For HfSn3O8 (P-42m), the volume per atom is to be brought to 11.156 Å³, within 0.020 Å³, by choice of pressure. Each run is a calculation with PET-OMAD-S in UPET 0.3.1. The set of settings for which results can be obtained is limited to 0, 2, 4 and 6 GPa.

First run: 0 GPa, result 11.282 Å³.
The last result is too high, and pressure lowers the volume per atom. Accordingly, 4 GPa is tried next. It yields 11.025 Å³.
Fitting a straight line to the last two runs gives roughly 2.0 GPa. The closest setting is 2 GPa, where the value is 11.149 Å³.
The deviation from the target 11.156 Å³ is within the tolerance. The search ends here.